Which of 9 crystals with the zinc-blende structure has a maximum zone-centre phonon frequency without LO shift of 733.5 cm⁻¹, within 20.0 cm⁻¹? The maximum zone-centre phonon frequency without LO shift is calculated with r2SCAN in the unnamed code, one candidate at a time.

For each candidate, the mean nearest-neighbour distance from earlier calculations is given in the table below.

| candidate | mean nearest-neighbour distance (Å) |
|---|---|
| CuSe | 2.356 |
| InP | 2.558 |
| BeO | 1.644 |
| CuS | 2.237 |
| CuTe | 2.529 |
| BAs | 2.071 |
| MnN | 1.829 |
| CuO | 1.933 |
| InAs | 2.645 |

In earlier results for crystals with the zinc-blende structure, the mean nearest-neighbour distance and the maximum zone-centre phonon frequency without LO shift mostly change in opposite directions: a larger mean nearest-neighbour distance is accompanied by a lower maximum zone-centre phonon frequency without LO shift. The choice of candidates follows this trend. A first calculation is made for MnN, giving 529.2 cm⁻¹. The value falls short of the target. Next, BeO is chosen for its smaller mean nearest-neighbour distance (1.644 Å), and 726.3 cm⁻¹ is obtained. The target, 733.5 cm⁻¹, is met by this crystal, which is therefore the one sought.